The aim is to find, among 9 crystals of 5 elements, a crystal whose effective electron mass is 0.534 mₑ to within 0.020 mₑ. Each candidate is calculated in turn with mBJ using VASP. The crystal structures were relaxed beforehand with r2SCAN.

Earlier calculations already give the minimum direct gap for every candidate, as listed here:

<table>
<tr><th>candidate</th><th>minimum direct gap (eV)</th></tr>
<tr><td>MgSiGeSnN4 (Cm)</td><td>2.493</td></tr>
<tr><td>BaMgZrHfO6 (I-4)</td><td>5.056</td></tr>
<tr><td>AlGaIn2S5O (Cm)</td><td>1.801</td></tr>
<tr><td>NaCaHfNbO6 (F-43m)</td><td>3.613</td></tr>
<tr><td>MgHfCdGeO6 (R3)</td><td>5.067</td></tr>
<tr><td>Zn2Cd2TeSeS2 (Amm2)</td><td>1.921</td></tr>
<tr><td>NaCdAgSiS4 (I-4)</td><td>3.096</td></tr>
<tr><td>GaInH6N2F6 (Cm)</td><td>7.847</td></tr>
<tr><td>MgCdGePbO6 (R3)</td><td>1.680</td></tr>
</table>

Since earlier results for crystals of 5 elements show that a larger minimum direct gap mostly comes with a larger effective electron mass, that relation is used to decide which candidate to try.

1. The search begins with AlGaIn2S5O, for which the effective electron mass is 0.247 mₑ.
2. That is too low, so the next candidate should have a minimum direct gap that is larger: NaCaHfNbO6, with 3.613 eV. It gives 0.672 mₑ.
3. Drawing a straight line through the two most recent results suggests a minimum direct gap near 3.025 eV, so the next candidate is NaCdAgSiS4, with 3.096 eV, which yields 0.349 mₑ.

Going by the results so far and the rule that guided the search, the crystal we want should have a minimum direct gap somewhere between 3.096 eV and 3.613 eV, but none of the candidates still untried falls in that range. The closest result came from NaCaHfNbO6, at 0.672 mₑ, so this is where the search ends after three runs.